# Finding a crystal with the right maximum zone-centre phonon frequency without LO shift among crystals that contain hydrogen

The task is to pick, from 12 crystals that contain hydrogen, the one whose maximum zone-centre phonon frequency without LO shift is 1931 cm⁻¹ within 90 cm⁻¹. We work through the candidates one by one, using PBEsol in VASP. Before we start, it helps to look at the mean nearest-neighbour distance of each candidate, which is known from earlier calculations.

| candidate | structure | mean nearest-neighbour distance (Å) |
|---|---|---|
| NaBH4 | P4_2/nmc | 1.43 |
| MgH2 | Pbcn | 1.90 |
| HgH2 | rutile | 1.68 |
| YInH6O6 | P-6 | 1.17 |
| SrGaGeH | P3m1 | 2.11 |
| Sr2RuH6 | Fm-3m | 1.93 |
| ScH2 | fluorite | 2.05 |
| YHO2 | Pnma | 1.47 |
| SrGaSiH | P3m1 | 2.10 |
| CdSnPbH2 | P3m1 | 2.01 |
| NaLi3H8N4 | C2 | 1.31 |
| SrAlGeH | P3m1 | 2.12 |

Earlier results for crystals that contain hydrogen show that those with a larger mean nearest-neighbour distance mostly have a lower maximum zone-centre phonon frequency without LO shift. We can use this to guide our choice.

First up is Sr2RuH6, for which we obtain 1776 cm⁻¹. The result is below the target. Following the rule of thumb, we move to a smaller mean nearest-neighbour distance and choose MgH2 (1.90 Å), which gives 1465 cm⁻¹. For MgH2 the value went the wrong way, which the rule of thumb did not predict. This shows the mean nearest-neighbour distance is only part of the story, and the search continues. To bring the value up toward the target, we try HgH2, with a smaller mean nearest-neighbour distance of 1.68 Å. The result is 1872 cm⁻¹. This is within the tolerance of the target, so this crystal is the one we were looking for.